Using VASP 6.6.1 and r2SCAN, the heat capacity at 300 K is calculated for candidates from a set of 10 crystals of two elements, one at a time, until a value within 0.4 J/(K·mol of atoms) of 24.6 J/(K·mol of atoms) is found. The following table gives the mean atomic mass of every candidate, which is available in advance.

```
candidate     structure  mean atomic mass (u)
Ga2Pd      antifluorite                 81.96
SiC            wurtzite                 20.05
HgSe             P3_221                139.78
ZrSe            WC type                 85.10
GaP            P4_2/mnm                 50.35
SiO2               Pa-3                 20.03
BaH2               Pnma                 46.45
Si7Sn              Amm2                 39.41
GeO2               Pa-3                 34.88
HgTe             P3_221                164.09
```

For crystals of two elements, earlier results indicate that mean atomic mass and heat capacity at 300 K mostly rise together: a higher mean atomic mass goes with a higher heat capacity at 300 K. This relation is used to select candidates.

Run 1, SiC: 13.3 J/(K·mol of atoms). Below target. Selecting a higher mean atomic mass: HgTe, mean atomic mass 164.09 u, result 25.1 J/(K·mol of atoms). To lower the result, ZrSe is chosen, whose mean atomic mass is lower (85.10 u). Its value is 23.7 J/(K·mol of atoms). Joining the last two results by a straight line gives a mean atomic mass of about 135.88 u for the target. The closest candidate left is HgSe, at 139.78 u, which yields 24.6 J/(K·mol of atoms). This crystal meets the criterion, which concludes the search.